PBEsol calculations in ABINIT 10.8.3 are used to find the biaxial strain in the (001) plane that gives Ga3AlN4 (Pm) a band gap of 2.465 eV. A result within 0.008 eV counts as a match. Runs are available only at -3, -2, -1 and 0 %.

First run: 2.401 eV at 0 %. The first run sat at the edge of the available settings. It came out too low. Settings on only one side are left to try. The run with -1 % gives 2.470 eV. This is within the tolerance of the target. The search ends. By interpolation, exactly 2.465 eV corresponds to about -0.93 %.